Which of 13 crystals that contain niobium has a transverse speed of sound of 2.8 km/s, within 0.1 km/s? Candidates are calculated one by one with PBEsol in the unnamed code. For each candidate, volume per atom is already known from earlier calculations:

```
candidate           volume per atom (Å³)
Nb2VRe (P2/m)                      15.50
Nb3W5 (R32)                        16.59
Nb2SiC (P-6m2)                     13.61
ZrTa2NbSi2 (Fmm2)                  16.50
ZrNbN2 (P4/nmm)                    11.15
NbMo3 (Cmmm)                       15.81
Nb3Co2Cu (P4/mmm)                  13.90
BaNaNb2O6 (P4/mmm)                 12.93
Nb4AlSiN2 (P-6m2)                  13.49
TaNbAl2O8 (Cm)                     11.76
TaNbMo2 (Cmmm)                     16.32
Ta4NbP5 (P-6m2)                    15.50
NbAsO4 (P-1)                       13.43
```

Earlier results on crystals that contain niobium show a trend: where volume per atom is larger, transverse speed of sound is mostly lower. Candidates are chosen with this in mind.

Starting point TaNbAl2O8, result 3.9 km/s. The result is above target, so Nb2VRe, with a larger volume per atom of 15.50 Å³, is next. It gives 2.7 km/s. That matches the target of 2.8 km/s, so this crystal is the answer. Search closed after two runs.